# Target maximum zone-centre phonon frequency without LO shift for Cd (hcp) and the pressure that yields it

The maximum zone-centre phonon frequency without LO shift of Cd (hcp) depends on the pressure. Which pressure gives 129.27 cm⁻¹, within 0.90 cm⁻¹? LDA calculations in CP2K are used to find out. Runs are available only at 0, 1, 2, 3 and 4 GPa.

Run 1 at 0 GPa gives 125.17 cm⁻¹. The first run used the setting at the end of the range, and its value was too low. Only settings on one side remain. The next run uses 2 GPa and gives 134.26 cm⁻¹. A straight line through the two latest runs meets the target at about 0.9 GPa. At 1 GPa, the nearest setting, the run gives 129.86 cm⁻¹. This is within the tolerance. The search ends.